Tuning the maximum atomic spin moment of Al7CoCu4Ir4 (Cmm2) through the biaxial strain in the (100) plane

I ask at which biaxial strain in the (100) plane the maximum atomic spin moment of Al7CoCu4Ir4 (Cmm2) reaches 1.388 μB, within 0.006 μB, and answer this with LDA calculations in VASP. Calculations were feasible at -2.25, -1.5, -0.75 and 0 % and at no other setting.

At 0 %, the first calculation yields 1.420 μB. My first result, obtained at one limit of the settings, exceeded the target. With only one direction left to explore, I ran −0.75 % next and obtained 1.388 μB. This is close enough to 1.388 μB to meet the tolerance, and I stopped there.